This section searches 11 crystals that contain lead for one whose formation energy equals -3.06 eV/atom, allowing a deviation of 0.05 eV/atom. Each candidate is calculated separately in MACE 0.3.16 with MACE-MPA-0+D3(BJ).

The table below gives the mean atomic mass of the candidates, known before the search begins.

```
candidate          structure  mean atomic mass (u)
PbO                     Pbcm                 111.6
HfTiPb2O6               I4mm                  73.7
PbZrO3      cubic perovskite                  69.3
Cs2BaPbBr6            P4/mmm                 109.0
Sr2HfPbO6               P4/m                  65.7
Cs2BaPbCl6            P4/mmm                  82.3
ScPb2BiO6               Imm2                  76.4
Ba2Ti3PbO9             P-3m1                  51.3
BaSrZrPbO6             F-43m                  61.9
CaSn3Pb2O9              P4mm                  63.6
BaZr2PbO6               Amm2                  62.3
```

Earlier results for crystals that contain lead show that those with a higher mean atomic mass mostly also have a higher formation energy. This tendency guides the choice of candidates here.

1. For Sr2HfPbO6, the first crystal considered, the formation energy comes out as -2.78 eV/atom.
2. The result is above the target, which points to a crystal with a lower mean atomic mass. For Ba2Ti3PbO9, with a mean atomic mass of 51.3 u, the value obtained is -3.05 eV/atom.

With this result, the crystal sought has been found, the target of -3.06 eV/atom having been met after two runs.